For Ta2O5 (I4/mmm), the minimum direct gap depends on the pressure. The search seeks a minimum direct gap of 3.464 eV, within 0.006 eV. The calculations use GPAW with HSE06@PBE. Structure relaxation was done earlier, with PBEsol. The possible settings are 0, 2, 4 and 6 GPa. Values between them were not calculated.

At 4 GPa, the first result is 3.536 eV. This exceeds the target. A second run is needed to find the direction. At 6 GPa, the value is 3.581 eV. A straight line through the last two runs reaches the target at about 0.8 GPa. The nearest available setting is 0 GPa. It gives 3.460 eV. This is within the tolerance, and the search ended.